Find which of 10 crystals of space group Pm that contain silicon has a mean nearest-neighbour distance within 0.02 Å of 2.47 Å. Each candidate is calculated in turn, using MACE-MPA-0 in MACE.

Each candidate's mean atomic mass is already available and is listed here.

| candidate | mean atomic mass (u) |
|---|---|
| Ni5Pd3Si8 | 52.34 |
| Si3Ge3N8 | 29.59 |
| Ti5Ni2PdSi8 | 42.99 |
| Si5GeSb8 | 84.80 |
| Pd2Pt2Si3Ge | 94.99 |
| V3Mn3Si2 | 46.73 |
| ZrHf2NiSi4 | 77.40 |
| Ti3PdSi2Ge2 | 56.43 |
| CoPd3Si4 | 61.32 |
| SiGe5SnC5 | 47.50 |

We are guided by earlier results for crystals of space group Pm that contain silicon: where the mean atomic mass is higher, the mean nearest-neighbour distance is mostly larger as well. The calculation for CoPd3Si4, taken first, gives 2.37 Å. Since the value falls short of the target, we choose a higher mean atomic mass: ZrHf2NiSi4 (77.40 u), which gives 2.48 Å. The result agrees with the target of 2.47 Å within the tolerance, so this is the crystal sought.